# Screening crystals of space group P6_3/mmc for a prescribed basal-plane thermal expansion coefficient at 300 K

Among 13 crystals of space group P6_3/mmc, one is to be found whose basal-plane thermal expansion coefficient at 300 K equals 13.09 ×10⁻⁶/K within a tolerance of 0.90 ×10⁻⁶/K. The candidates are calculated one after another, with PBEsol in VASP 6.6.1. Earlier calculations provide the Debye temperature for every candidate, as given in the following table.

| candidate | elastic Debye temperature (K) |
|---|---|
| KZnP | 349 |
| ReB2 | 747 |
| BaLiAs | 278 |
| MoC | 504 |
| Li3Sb | 349 |
| InCuO2 | 336 |
| KNbS2 | 425 |
| NaNbSe2 | 334 |
| Si | 620 |
| GaCuO2 | 473 |
| K3As | 178 |
| BaLiSb | 240 |
| Li3As | 462 |

For crystals of space group P6_3/mmc, earlier results indicate that the basal-plane thermal expansion coefficient at 300 K is mostly smaller where the Debye temperature is higher. This trend is used in choosing the next candidate.

For Li3As, taken first, the basal-plane thermal expansion coefficient at 300 K comes out as 24.61 ×10⁻⁶/K. As the result is too high, Si is taken next, its Debye temperature of 620 K being higher. The calculation gives 1.82 ×10⁻⁶/K. The linear estimate from the last two results is a Debye temperature of about 542 K. Since MoC, at 504 K, is the closest candidate remaining, it is calculated next, giving 2.85 ×10⁻⁶/K. A value below the target calls for a crystal with a lower Debye temperature. The choice falls on GaCuO2 (473 K), which yields 9.22 ×10⁻⁶/K. On the basis of the results obtained and the rule used to guide the search, the required crystal is expected to have a Debye temperature between 462 K and 473 K. None of the candidates not yet calculated falls within this interval. The closest value found is that of GaCuO2, 9.22 ×10⁻⁶/K, and the search is therefore ended after four runs.